In this exercise, the maximum zone-centre phonon frequency without LO shift of 13 crystals of two elements is calculated one candidate at a time, using EAM in LAMMPS 22 Jul 2025, until one comes within 4.00 cm⁻¹ of 277.77 cm⁻¹.

The table below lists the mean atomic mass of each candidate, which is already known.

```json
[
  {"candidate": "Co5Pd2", "structure": "C2/m", "mean atomic mass (u)": 72.5},
  {"candidate": "Cu3Pd2", "structure": "R-3m", "mean atomic mass (u)": 80.7},
  {"candidate": "AgW4", "structure": "I4/m", "mean atomic mass (u)": 168.6},
  {"candidate": "CoCu3", "structure": "R-3m", "mean atomic mass (u)": 62.4},
  {"candidate": "Ag2Pd7", "structure": "P-31m", "mean atomic mass (u)": 106.7},
  {"candidate": "Al5Ag3", "structure": "P4/mmm", "mean atomic mass (u)": 57.3},
  {"candidate": "Ni3Cu4", "structure": "I4/mmm", "mean atomic mass (u)": 61.5},
  {"candidate": "CoCu", "structure": "CsCl type", "mean atomic mass (u)": 61.2},
  {"candidate": "CoAg2", "structure": "CdI2 type", "mean atomic mass (u)": 91.6},
  {"candidate": "PdPt2", "structure": "CdI2 type", "mean atomic mass (u)": 165.5},
  {"candidate": "Fe3Au", "structure": "Cu3Au type", "mean atomic mass (u)": 91.1},
  {"candidate": "W4Mo", "structure": "R-3m", "mean atomic mass (u)": 166.3},
  {"candidate": "Ta5Mo3", "structure": "R32", "mean atomic mass (u)": 149.1}
]
```

Among crystals of two elements, a higher mean atomic mass has mostly gone with a lower maximum zone-centre phonon frequency without LO shift in earlier results. This helps us decide which candidate to try.

First, CoCu3 is calculated, giving a maximum zone-centre phonon frequency without LO shift of 290.25 cm⁻¹. To bring the value down, we pick a crystal with a higher mean atomic mass: Co5Pd2, at 72.5 u. This gives 281.46 cm⁻¹. That matches the target of 277.77 cm⁻¹ within the tolerance, and the search is complete after two runs.